This entry records a search among 8 crystals of space group F-43m that contain oxygen for a band gap of 4.2 eV, within 0.2 eV. I run AM05 in VASP 6.6.1 for one candidate at a time. For reference, here is the volume per atom of every candidate from earlier calculations.

| candidate | volume per atom (Å³) |
|---|---|
| BaNaHfBiO6 | 14.20 |
| BaNaZrBiO6 | 14.40 |
| ZrSiO4 | 23.43 |
| BaNaTiBiO6 | 13.27 |
| CsLiCrO4 | 19.74 |
| TiSiO4 | 20.64 |
| BaNaSnBiO6 | 14.26 |
| HfSiO4 | 22.97 |

Earlier results for crystals of space group F-43m that contain oxygen show that those with a larger volume per atom mostly have a larger band gap. I use this to guide the choice. My first calculation is for CsLiCrO4. The result is 2.8 eV. That is too low, so I take a crystal with a larger volume per atom: HfSiO4, with 22.97 Å³. It gives 5.1 eV. The last two results define a straight line that reaches the target at a volume per atom of about 21.71 Å³. Of the candidates not yet calculated, TiSiO4 (20.64 Å³) is closest, and its result is 4.1 eV. This is the crystal I was looking for.